Selection of crystals that contain barium by formation energy

PBEsol calculations in VASP are used to find, among 11 crystals that contain barium, one with a formation energy of −1.676 eV/atom. A result within 0.100 eV/atom counts as a match. Candidates are calculated one by one.

For each candidate, the mean nearest-neighbour distance is known from earlier calculations. The values follow.

| candidate | structure | mean nearest-neighbour distance (Å) |
|---|---|---|
| BaSr3Hg2Bi4 | Cm | 3.1157 |
| Ba2NbSbO6 | Amm2 | 2.1545 |
| BaSr3S6 | Imm2 | 2.6145 |
| Ba3MgSi8 | Cmmm | 2.6582 |
| Ba2PdWO6 | Fm-3m | 2.1444 |
| Ba2Hf2P3Br3 | P-6m2 | 2.7859 |
| BaCaSb4 | Pm | 3.0884 |
| Ba2SrZr3O9 | P4/mmm | 2.2504 |
| BaSrHfTiO6 | P4/nmm | 2.1506 |
| RbBaI3 | Pnma | 3.4627 |
| BaSrZrNbO6 | F-43m | 2.1969 |

Earlier results for crystals that contain barium show that a larger mean nearest-neighbour distance mostly goes with a higher formation energy. This guides the choice of candidates.

1. Starting with Ba2Hf2P3Br3 gives −1.253 eV/atom.
2. Too high. BaSr3S6 is chosen next for its smaller mean nearest-neighbour distance of 2.6145 Å. The result is −1.664 eV/atom.

This crystal is the one sought. The search ends.